Question: which of 8 crystals of space group P-4m2 that contain lead has a shear modulus of 23.45 GPa, within 1.00 GPa? The shear modulus is calculated with PET-OMat-S in UPET, one candidate at a time.

The table lists the formation energy of each candidate, as known from earlier calculations.

```
candidate    formation energy (eV/atom)
LiAgPbN2                           0.58
Ca2Pb3Sb3                         -0.37
Ba2Mg4PbSb3                       -0.55
Ca2SnPb3Sb2                       -0.36
Ni3Pt3Pb2                          0.02
Si14GePb                           0.09
MnAl2RePb2                         0.21
Ca2Sn2Pb3Sb                       -0.35
```

Since a higher formation energy has mostly meant a higher shear modulus for crystals of space group P-4m2 that contain lead in earlier results, the next candidate is picked by its formation energy. Ca2Pb3Sb3 comes first. Its shear modulus is 6.25 GPa. Since the result falls short of the target, the next candidate is chosen with a higher formation energy. This is Ni3Pt3Pb2, with a formation energy of 0.02 eV/atom, and its calculation yields 45.55 GPa. The result is too high. Next comes Ca2SnPb3Sb2, whose formation energy is lower (-0.36 eV/atom). It gives 11.06 GPa. A straight line through the last two results puts the target at a formation energy of about -0.22 eV/atom. Of those left, Ca2Sn2Pb3Sb comes nearest (-0.35 eV/atom) and gives 13.12 GPa. Search closed without a match. The results so far and the search rule place the wanted crystal at a formation energy between -0.35 eV/atom and 0.02 eV/atom, but none of the untried candidates falls in that range. The closest result was that of Ca2Sn2Pb3Sb, at 13.12 GPa.